For Si2N2O (Cmc2_1), the lattice parameter b depends on pressure. The aim is a value of 5.14 Å, within 0.02 Å. The calculations are done with PBEsol in Quantum ESPRESSO. The settings at which a calculation may be performed are restricted to 0, 4, 8 and 16 GPa.

Start at 0 GPa. The result is 5.52 Å. So far the result was too high. It is known that pressure usually shortens the lattice parameters. That pointed to 4 GPa as the next setting. The run gave 5.44 Å.

A straight line through the last two runs reaches the target at about 19.0 GPa. The nearest available setting is 16 GPa. It gives 5.14 Å. The value is close enough to the target. No further runs are needed.